What biaxial strain in the (0001) plane brings the mean nearest-neighbour distance of LiMo6Se8 (R-3) to 2.614 Å? We accept anything within 0.002 Å and find it with GFN1-xTB calculations in tblite 0.8.0. The list of possible settings is short: -4.5, -3, -1.5 and 0 %. Nothing outside that list can be run.

A first run at -4.5 % gives 2.648 Å.

Since the first run sat at one end of the range and its value was already too high, there is only one direction left to go. So we move to -1.5 %, which gives 2.623 Å.

A straight line through the two most recent points crosses the target at about -0.4 %. Running at the nearest setting, 0 %, gives 2.615 Å.

That falls within the tolerance, so we are done.